Pressure and the band gap of Sr2TiPbO6 (P4/mmm)

The pressure is varied until the calculated band gap of Sr2TiPbO6 (P4/mmm) comes within 0.020 eV of 1.194 eV. All runs use LDA+U in SIESTA. The structures used here had been relaxed previously with a separate method, PBEsol. The setting can take only the values 0, 2.5, 5 and 7.5 GPa, and no others are available for calculation.

The search begins at 0 GPa, where the result is 1.046 eV.

The value from the first run was too low, and that run already used an extreme setting. So the search can only go one way. 5 GPa comes next and gives 1.314 eV.

A straight line through the last two runs reaches the target at about 2.8 GPa. The nearest available setting, 2.5 GPa, gives 1.182 eV.

This satisfies the tolerance. In total the search comprised three runs.